We look among 9 crystals that contain oxygen for one with a mean nearest-neighbour distance of 1.412 Å, within 0.020 Å. The candidates are calculated one after the other with AM05, using SIESTA.

The table below gives the mean atomic mass of each candidate, which is known in advance.

```json
[
  {"candidate": "LaTaO4 (P-4m2)", "mean atomic mass (u)": 63.98},
  {"candidate": "SiGe2SnO8 (P3m1)", "mean atomic mass (u)": 35.00},
  {"candidate": "AlGaO3 (Cm)", "mean atomic mass (u)": 28.94},
  {"candidate": "NbSeO (Cmmm)", "mean atomic mass (u)": 62.63},
  {"candidate": "SiCO4 (F-43m)", "mean atomic mass (u)": 17.35},
  {"candidate": "InCuW2O8 (C2/c)", "mean atomic mass (u)": 56.17},
  {"candidate": "LaYNb2O8 (I-4)", "mean atomic mass (u)": 45.13},
  {"candidate": "Ba2TaRuO6 (Fm-3m)", "mean atomic mass (u)": 65.27},
  {"candidate": "HfSiO4 (Cmmm)", "mean atomic mass (u)": 45.10}
]
```

Earlier results for crystals that contain oxygen show that those with a higher mean atomic mass mostly have a larger mean nearest-neighbour distance. This guides the choice of the next candidate. The first candidate is NbSeO, whose mean nearest-neighbour distance comes out as 2.225 Å. The result is above the target. We therefore move to a lower mean atomic mass and take SiCO4 (17.35 u), which gives 1.412 Å. Since this agrees with 1.412 Å, the crystal sought has been found, after two runs.